Calculations at the PBEsol level in SIESTA 5.4.2 were used to locate the thickness of a film with (110) faces at which CuCl (zinc blende) attains an electron affinity of 3.91 eV, to within 0.03 eV. Runs can be carried out only at 3.8, 5.6, 7.5 and 9.4 Å, with no intermediate settings.

The first run, at 7.5 Å, gives 3.97 eV. This is too high, and since a single run does not show which direction to take, a second run was made at 3.8 Å, giving 3.13 eV. The results at 3.8 Å and 7.5 Å enclose the target, so we continued at 5.6 Å between them, which gives 3.90 eV. The result lies close enough to 3.91 eV to fall within the tolerance, and no further runs are needed.